Which of 10 chlorine-doped crystals has a maximum gap near the Fermi level of 1.520 eV, within 0.080 eV, is determined by calculating the maximum gap near the Fermi level for one candidate at a time with r2SCAN+D3(BJ) in the unnamed plane-wave code. The table below lists the distance to the site's neighbours of each candidate, taken from earlier calculations.

```
candidate   crystal structure                      defect  mean distance to neighbours (Å)
Bi2Sb2Te5S                 Pm  Cl-doped, cell of 40 atoms                             3.01
HfS2                CdI2 type  Cl-doped, cell of 27 atoms                             2.68
Ba3SrTa2O9             P6_3/m  Cl-doped, cell of 30 atoms                             3.04
Sb2TeSe2                  R3m  Cl-doped, cell of 35 atoms                             3.10
K2TaSbO6                Fm-3m  Cl-doped, cell of 40 atoms                             2.30
Pt2Sn3S10                C2/m  Cl-doped, cell of 45 atoms                             2.74
Zn5HgSeS5                P3m1  Cl-doped, cell of 48 atoms                             2.56
Ba2ScTaO6              P4/mmm  Cl-doped, cell of 40 atoms                             2.42
Cd8TeSe3S4                 Pm  Cl-doped, cell of 32 atoms                             2.78
Bi2Se3                   R-3m  Cl-doped, cell of 35 atoms                             3.16
```

Earlier results for chlorine-doped crystals show that those with a larger distance to the site's neighbours mostly have a smaller maximum gap near the Fermi level. For chlorine-doped crystals, this is used to guide the choice. The maximum gap near the Fermi level of Cl-doped Pt2Sn3S10, taken first, comes out as 1.427 eV. With the result too low, Cl-doped HfS2 is calculated next, as its distance to the site's neighbours of 2.68 Å is smaller. The value obtained is 1.472 eV. The target of 1.520 eV is met, so this is the crystal that was looked for.